Crystals that contain aluminium screened for a target band gap

Which of 11 crystals that contain aluminium has a band gap of 1.1 eV, within 0.1 eV? To answer this, the band gap is calculated with r2SCAN+D3(BJ)+SOC in the unnamed plane-wave code for one candidate after another. From earlier calculations, the mean nearest-neighbour distance is already known for each candidate. The values are as follows.

| candidate | structure | mean nearest-neighbour distance (Å) |
|---|---|---|
| InAlSb2 | Pmn2_1 | 2.6940 |
| AlTlCu2SeS3 | P1 | 2.3216 |
| Al7Ru | Cmmm | 2.7166 |
| InAlN2 | Pmn2_1 | 1.9400 |
| AlSb | Cmcm | 2.7378 |
| AlInCu2SeS3 | P1 | 2.3111 |
| AlInP2 | Pmn2_1 | 2.3984 |
| Al7Ir | Cmmm | 2.7286 |
| AlBSbN | P-6m2 | 1.9926 |
| AlBAsN | P-6m2 | 1.8678 |
| Al7Ag | Cmmm | 2.7794 |

Among crystals that contain aluminium, a larger mean nearest-neighbour distance has mostly gone together with a smaller band gap in earlier results, and the search uses this to choose the next candidate.

First, AlSb is calculated, giving 0.0 eV. The result is below the target. We therefore move to a crystal with a smaller mean nearest-neighbour distance, namely AlInCu2SeS3 (2.3111 Å), which gives 1.1 eV. The result lies within the tolerance, which makes this the crystal the search set out to find.